Calculations with MS2 in VASP 6.6.1, made one candidate at a time, are used to find which of 15 crystals that contain chlorine reaches a band gap of 2.175 eV, within 0.200 eV. The structures used here come from an earlier relaxation with PBE, a different method from the one used for the values.

The mean atomic mass of each candidate is already known, and is listed below.

```
candidate   structure  mean atomic mass (u)
CdSbS2Cl         Pnma                 66.75
Zr2NCl          P-6m2                 57.98
Ag4Br3Cl        Pm-3m                 88.33
CoH4BrClO2         Cm                 23.37
Na4Br3Cl        Pm-3m                 45.89
Li4Br3Cl        Pm-3m                 37.87
MgH4BrClO2         Cm                 19.52
Rb4Br3Cl        Pm-3m                 77.13
NiH4BrClO2         Cm                 23.34
K2SnCl6        P4/mnc                 45.51
YAg2AuCl6       Fm-3m                 71.43
BiSeCl           Pnma                107.80
Cu2ICl         Pmc2_1                 72.36
LiAg3Cl4         C2/m                 59.04
MnH4BrClO2         Cm                 22.92
```

Among crystals that contain chlorine, a higher mean atomic mass has usually gone together with a smaller band gap. That pattern steers the search. For LiAg3Cl4, the first crystal calculated, the band gap is 1.753 eV. To bring the value up, the next choice has a lower mean atomic mass: Zr2NCl, at 57.98 u, giving 0.000 eV. Contrary to the rule of thumb, Zr2NCl takes us further from the target, a reminder that the mean atomic mass is not the whole story. We carry on. Since the value is below the target, a crystal with a lower mean atomic mass comes next. CoH4BrClO2, whose mean atomic mass is 23.37 u, yields 2.107 eV. With that result, the search has found its crystal, after three runs.